Biaxial strain in its plane as a control parameter for the effective hole mass of GeSe (single layer)

For GeSe (single layer), the biaxial strain in its plane required to bring the effective hole mass to 0.226 mₑ, within 0.006 mₑ, was established by a series of LDA calculations with GPAW 26.7.0. Only the settings 0, +0.8, +1.6 and +3.2 % could be sampled in the calculations.

A value of 0.103 mₑ resulted from the initial run at 0 %. The first run was performed at an end of the range of settings and fell short of the target. The remaining candidates therefore lay on one side only, and the calculation was repeated with +0.8 %, giving 0.125 mₑ.

A further step in the same direction was taken to +1.6 %, because the previous one had fallen short. This gave 0.150 mₑ. The target is reached at about +4.03 % according to a straight line through the last two results. At +3.2 %, the closest available setting, 0.225 mₑ was found. Agreement within the tolerance was thereby reached after four runs, and the search was ended.